At which biaxial strain in the (0001) plane does the band gap of Cd4Te2SeS (P3m1) come to 0.68 eV, within 0.01 eV? Calculations with r2SCAN in GPAW are used to answer this. The available settings are limited to -1.5, -0.75, 0, +0.75 and +1.5 %.

The first run, at 0 %, gives 0.60 eV.

This is below the target, and one run does not show which direction raises it, so a second run is made at −0.75 %. It gives 0.55 eV.

From a straight line through the two latest points, the target lies at about +1.20 %. At +1.5 %, the nearest setting, the result is 0.68 eV.

With this result the target of 0.68 eV is met within the tolerance, after three runs in total.